# Picking one of the crystals of space group I-4 by its band gap

I was looking for one among 11 crystals of space group I-4 with a band gap of 1.018 eV, to within 0.100 eV. Each candidate was calculated in turn in VASP using r2SCAN. Here is the mean atomic mass for each candidate, which was known beforehand.

| candidate | mean atomic mass (u) |
|---|---|
| Sc2CdO4 | 38.0 |
| CdCu2GeTe4 | 102.8 |
| AlNO4 | 17.5 |
| Si9C | 26.5 |
| Zn2SiSnAs4 | 72.2 |
| ZrHfTiSiS8 | 50.2 |
| BeCdSn2P4 | 60.3 |
| Be2GeSnSb4 | 87.1 |
| Si9Sn | 37.1 |
| BaSrCaWO6 | 54.5 |
| ZnAgAuGeTe4 | 119.2 |

For crystals of space group I-4, a higher mean atomic mass had mostly gone with a smaller band gap in earlier results. I chose candidates with that in mind. The search began with Si9Sn, for which I got 0.782 eV. The result fell short, so the next pick was Si9C, which has a lower mean atomic mass (26.5 u). That gave 0.973 eV. That matched the target of 1.018 eV within the tolerance, which made this crystal the answer.